**Matching a wanted band gap within crystals of three elements**

There are 15 candidates, all crystals of three elements. The goal is a band gap of 1.45 eV, with a tolerance of 0.20 eV. Calculations use HSEsol in VASP, one crystal at a time. Before these calculations, each structure was relaxed with LDA.

Each candidate's mean atomic mass is listed below. No calculation is needed for it.

| candidate | structure | mean atomic mass (u) |
|---|---|---|
| Cd6TeSe5 | R3 | 99.7 |
| BaSnO3 | cubic perovskite | 60.8 |
| LiICl2 | R-3m | 51.2 |
| CsLiO | P6_3/mmc | 51.9 |
| CsHg4As3 | P4/mmm | 145.0 |
| TiGeO4 | P2_1 | 30.7 |
| K3ICl2 | P-6m2 | 52.5 |
| Ga3Sb2As | I-4m2 | 87.9 |
| CsSrF3 | cubic perovskite | 55.5 |
| CsPbF3 | cubic perovskite | 79.4 |
| Si7PbC8 | P3m1 | 31.2 |
| K2NiAs2 | Cmcm | 57.3 |
| GaAlSb2 | P3m1 | 85.1 |
| HgZnTe2 | R3m | 130.3 |
| AlCuO2 | P6_3/mmc | 30.6 |

Earlier results for crystals of three elements show a trend. Those with a higher mean atomic mass mostly have a smaller band gap. This guides the choice.

Candidate one is TiGeO4. Result: 5.87 eV. The result exceeds the target. So the search moves to a higher mean atomic mass, picking Cd6TeSe5 (99.7 u). The result is 1.49 eV. This is the crystal that was looked for. The search took two runs.